# Search among crystals that contain zinc for a target minimum direct gap

Using the unnamed code and r2SCAN, the minimum direct gap is calculated for candidates from a set of 12 crystals that contain zinc, one at a time, until a value within 0.10 eV of 0.78 eV is found. The volume per atom of each candidate, known from earlier calculations, is listed below.

```
candidate    structure  volume per atom (Å³)
ZnBe3SeS3          R3m                16.407
Zn2TeSe           P3m1                25.645
ZnGa2GeN4        I-42m                11.344
Zn2TeSe          I-42d                25.522
ZnHg2TeS2         Imm2                26.597
ScZnAlO4          Imma                10.633
Zn3Hg2S5           R3m                21.978
MgZn3Se4            Cm                23.627
ZnAlNO          Pmc2_1                11.025
Zn3CdTe2Se2       P3m1                27.136
Zn2SeS             R3m                21.126
ZnHgSnTe3         Imm2                36.060
```

For crystals that contain zinc, earlier results indicate that volume per atom and minimum direct gap mostly move in opposite directions: a larger volume per atom goes with a smaller minimum direct gap. This relation is used to select candidates.

For ZnAlNO, the first crystal calculated, the minimum direct gap comes out as 2.89 eV. The value is too high. Zn2TeSe (I-42d), with its larger volume per atom of 25.522 Å³, is calculated next and yields 1.73 eV. To lower the result, ZnHgSnTe3 is chosen, whose volume per atom is larger (36.060 Å³). Its value is 0.84 eV. This is the crystal that was looked for. No further candidates are examined.